# Screening crystals that contain phosphorus by maximum zone-centre phonon frequency without LO shift

Which of 12 crystals that contain phosphorus has a maximum zone-centre phonon frequency without LO shift of 836 cm⁻¹, within 7 cm⁻¹? We calculated the maximum zone-centre phonon frequency without LO shift for one candidate at a time with PBE+D3(BJ) in SIESTA. The table gives the mean nearest-neighbour distance of each candidate, taken from earlier calculations.

```
candidate,mean nearest-neighbour distance (Å)
GaInP2 (R3m),2.43
In2SbP (P-4m2),2.66
In5As4P (R3m),2.63
BP (zinc blende),1.97
MgCd2AsP (P3m1),2.70
Ba3ZnP2S (P4/mmm),2.74
InP (zinc blende),2.56
AlP (zinc blende),2.37
Al2AsP (R3m),2.40
Mg2PCl (R3m),2.48
Al2SbP (P-4m2),2.47
GaP (zinc blende),2.37
```

Earlier results for crystals that contain phosphorus suggest that the maximum zone-centre phonon frequency without LO shift is mostly lower where the mean nearest-neighbour distance is larger, and the search uses this as a guide.

1. First up is MgCd2AsP: its maximum zone-centre phonon frequency without LO shift comes out at 231 cm⁻¹.
2. Since the value falls short, we chose BP, with a smaller mean nearest-neighbour distance of 1.97 Å, and obtained 835 cm⁻¹.

So this is the one, and the search is complete after two runs.